The question is which pressure gives YGa2 (P6/mmm) a basal-plane Drude plasma energy of 5.19 eV, allowing a deviation of 0.01 eV. I answer it with the unnamed code, at the PBEsol level. For this question I am restricted to runs at 0, 1, 2 and 4 GPa.

The run at 0 GPa comes first and gives 5.16 eV.

The first run used a setting at one end of the available range, and its result was too low. Only the settings on one side of it are left, so I run 1 GPa next. It gives 5.19 eV.

This is within the tolerance, so I stop here.